This search targets a density of 5.09 g/cm³, within 0.10 g/cm³, among 11 crystals of space group P4/mmm that contain oxygen. Each candidate is calculated separately with MACE-MPA-0 in MACE 0.3.16.

Known values of mean atomic mass for the candidates are as follows.

```
candidate	mean atomic mass (u)
Yb2TiSnO6	61
CaEuTi2O6	38
Cd2SO	68
Ba4CaSn5O15	57
Sr2TiSnO6	44
KYCo2O6	34
Sr2FeNiO6	39
Sr2TaBiO6	66
Rh2Pb2O5	78
Ca2Hf3PbO9	64
KSrNb2O6	41
```

Earlier results for crystals of space group P4/mmm that contain oxygen show that a higher mean atomic mass mostly goes with a higher density, which guides the choice of candidates.

Starting with Ba4CaSn5O15, we obtain a density of 6.56 g/cm³. Too high: the next candidate needs a lower mean atomic mass. KSrNb2O6, at 41 u, yields 5.03 g/cm³. This is the crystal sought, and the search ends after two runs.